Runs with PBEsol in the unnamed code were made to find the biaxial strain in the (10-10) plane at which Ba2BiSbO6 (R-3) had a maximum zone-centre phonon frequency without LO shift of 643.1 cm⁻¹, within 1.0 cm⁻¹. Runs were possible only at the following settings: -1.6, -0.8, 0, +0.8 and +1.6 %.

The first run, at 0 %, gave 656.2 cm⁻¹. The result was too high. With only one point, the direction was unknown, so +0.8 % was tried next, and it gave 651.0 cm⁻¹.

Following a straight line through the last two points, the target was expected at about +2.02 %. The next run, at +1.6 %, gave 643.6 cm⁻¹. This met the tolerance, and no further runs were needed. In total, three runs were made.